Which of 9 crystals that contain chlorine has a shear modulus of 21.33 GPa, give or take 0.50 GPa? To answer this, we calculate the shear modulus of one candidate after another, using PBEsol in VASP 6.6.1. Earlier calculations already give the volume per atom for each candidate, as listed in the following table.

| candidate | volume per atom (Å³) |
|---|---|
| Mg2AsCl (P3m1) | 22.9 |
| LiCl (rock salt) | 16.2 |
| Ca6As3Br2Cl (P31m) | 30.2 |
| CsLuCl4 (R-3m) | 29.4 |
| BaClF (P4/nmm) | 22.5 |
| KHCl2 (I4/mcm) | 23.1 |
| PbClF (P4/nmm) | 19.8 |
| Cs2PdCl6 (Fm-3m) | 29.2 |
| LiCl (wurtzite) | 20.1 |

Among crystals that contain chlorine, earlier results show that the shear modulus is mostly lower when the volume per atom is larger, which gives us a sensible order in which to test the candidates.

We begin the search with KHCl2, obtaining a shear modulus of 8.55 GPa.

Since we are below the target, the next candidate should have a smaller volume per atom. We choose LiCl (rock salt), whose volume per atom is 16.2 Å³, and get 23.88 GPa.

Because the value is above the target, we look for a larger volume per atom and take PbClF (19.8 Å³). Its result is 21.28 GPa.

With this result the search is over, because this crystal is the one being sought.